# Strain along [11-20] under uniaxial stress as a control on the volume per atom of InGaZnO4 (R3m)

At which strain along [11-20] under uniaxial stress does the volume per atom of InGaZnO4 (R3m) reach 12.225 Å³, within 0.010 Å³? We answer this with optPBE-vdW calculations in VASP. The choice of settings is limited to -4.5, -3, -1.5 and 0 %.

The search begins at −1.5 %, with a result of 12.168 Å³.

The value so far is too low. Since stretching a crystal usually gives it more volume, the next run uses 0 %. It gives 12.228 Å³. This meets the target of 12.225 Å³ within the tolerance, and the search stops.